HgBiO2 (P4mm): density against pressure

Problem: find the pressure at which the density of HgBiO2 (P4mm) reaches 10.60 g/cm³ within 0.10 g/cm³. The density is calculated with PBE in VASP 6.6.1. Only the settings 0, 2, 4 and 8 GPa can be computed.

The first run, at 0 GPa, gives 9.24 g/cm³. Present result: too low. Relevant relation: pressure raises the density. Next setting: 2 GPa. Result at 2 GPa: 10.06 g/cm³.

A straight line through the two most recent runs puts the target at roughly 3.3 GPa. The next run uses 4 GPa, the closest possible setting, and yields 10.58 g/cm³. With this result the target of 10.60 g/cm³ is reached within the tolerance, and the search stops.